Which of 12 crystals of space group P6/mmm that contain cobalt has an elastic constant C13 of 46 GPa, to within 5 GPa? To answer this, candidates are calculated one after another with MACE-MPA-0 in MACE.

The table below lists the formation energy of the candidates, taken from earlier calculations.

| candidate | formation energy (eV/atom) |
|---|---|
| MnCoGe2 | -0.198 |
| CdCo | 0.317 |
| CdCo6Ge6 | -0.101 |
| YCo3Ir2 | -0.198 |
| HfCo3C2 | -0.165 |
| HfCo3P2 | -0.738 |
| CoNiSn2 | -0.168 |
| ScCo5 | -0.106 |
| MgCo6Si6 | -0.425 |
| NbCo6Ge6 | -0.224 |
| YZrCo6B4 | -0.507 |
| MnCoSn2 | -0.085 |

In earlier results for crystals of space group P6/mmm that contain cobalt, the crystals with a higher formation energy mostly have a lower elastic constant C13. The search makes use of this.

1. The first calculation, for ScCo5, gives 117 GPa.
2. This is too high, so a crystal with a higher formation energy is taken next. The choice is CdCo, with a formation energy of 0.317 eV/atom, and it gives 32 GPa.
3. The value is below the target. A lower formation energy is therefore sought, and MnCoSn2 (-0.085 eV/atom) is calculated next, giving 40 GPa.
4. As the result falls short of the target, the next candidate should have a lower formation energy. CdCo6Ge6, at -0.101 eV/atom, is chosen and yields 87 GPa.

The screening stops here without a result. Taken together, the computed values and the selection rule indicate a formation energy between -0.101 eV/atom and -0.085 eV/atom for the wanted crystal, and none of the candidates still untried lies in that range. The value closest to the target of 46 GPa was 40 GPa, obtained for MnCoSn2.